Which of 11 crystals that contain titanium has a formation energy of -1.6106 eV/atom, within 0.1000 eV/atom? We calculate the formation energy with r2SCAN in VASP, one candidate at a time. From earlier calculations, each candidate has a known mean nearest-neighbour distance. The table collects them.

| candidate | mean nearest-neighbour distance (Å) |
|---|---|
| Ti2WSi6 (C222) | 2.535 |
| HfTi2CN2 (Immm) | 2.173 |
| TiPd3 (Cu3Au type) | 2.755 |
| ZrTi2CN2 (I4mm) | 2.115 |
| KHf2TiO6 (Amm2) | 2.052 |
| TiTaNb2Ir8 (R3m) | 2.642 |
| TiCrAlC (P-3m1) | 2.185 |
| TiReGe (P-62m) | 2.551 |
| TiW7 (P2/m) | 2.730 |
| ZrTi2Pb3O9 (Pmm2) | 2.024 |
| KLaTiO4 (P4/nmm) | 2.121 |

Among crystals that contain titanium, a larger mean nearest-neighbour distance mostly goes with a higher formation energy, according to earlier results. That helps us pick the next candidate.

We begin with KLaTiO4 and get -3.3135 eV/atom. That is too low. So next we pick a crystal with a larger mean nearest-neighbour distance: Ti2WSi6, at 2.535 Å. It gives -0.4595 eV/atom. This is too high, so we go to a crystal with a smaller mean nearest-neighbour distance. That is TiCrAlC, with 2.185 Å. Its result is -0.4298 eV/atom. This is further from the target than before, even though TiCrAlC was chosen by the rule of thumb. Clearly the mean nearest-neighbour distance is not the only thing that matters. We keep going. We are above the target. So we look for a smaller mean nearest-neighbour distance. HfTi2CN2, at 2.173 Å, gives -1.7004 eV/atom. That is close enough to -1.6106 eV/atom. This crystal is the one we wanted.